Which biaxial strain in the (100) plane gives FeNiPdPt (Pmmm) a density of 13.287 g/cm³, to within 0.020 g/cm³? Calculations with PBEsol in VASP 6.6.1 are used to find out. Consider only -2.4, -1.2, 0, +1.2 and +2.4 %, since runs at any other setting are not possible here.

We begin at 0 % and obtain 13.240 g/cm³. With the value too low, the next setting is chosen on the side indicated by the fact that stretching a crystal usually lowers its density. This is -2.4 %, and the result is 13.489 g/cm³.

Between -2.4 % and 0 % the value passes the target, so the next setting is -1.2 %. The result is 13.359 g/cm³. Result. Between -1.2 % and 0 % there is no further setting, and the target 13.287 g/cm³ lies between their results. Neither is within the tolerance. The best available choice is 0 %, which gives 13.240 g/cm³. Interpolating linearly, the target corresponds to about -0.5 %.